Searching crystals that contain lanthanum for a wanted transverse speed of sound

Of 11 crystals that contain lanthanum, I want the one whose transverse speed of sound is 1.16 km/s, within 0.06 km/s. Calculations with PET-OMAD-S in UPET 0.3.1 are done for one candidate at a time.

Each candidate's mean atomic mass is already available and appears in the table below.

\begin{tabular}{lrr}
\hline
candidate & structure & mean atomic mass (u) \\
\hline
LaY3 & Cu3Au type & 101.4 \\
LaSnPb2 & P4/mmm & 168.0 \\
LaPd2Pb & P4/mmm & 139.7 \\
La2ZnSi & Amm2 & 92.8 \\
CsK2La3S6 & C2/m & 68.3 \\
La4P3N & Pm-3m & 82.8 \\
La3YAl8 & P-4m2 & 60.1 \\
La3SiI5 & P-1 & 119.9 \\
LaCu & CsCl type & 101.2 \\
LaRu2As2 & I4/mmm & 98.2 \\
LaZnGaPt & R3m & 117.3 \\
\hline
\end{tabular}

Earlier results for crystals that contain lanthanum show that those with a higher mean atomic mass mostly have a lower transverse speed of sound. This guides the choice of the next candidate.

La3YAl8 is calculated first and gives 2.80 km/s. Above target. The next choice is LaPd2Pb, with a higher mean atomic mass of 139.7 u, giving 1.15 km/s. This is the crystal that was looked for, so the search ends here.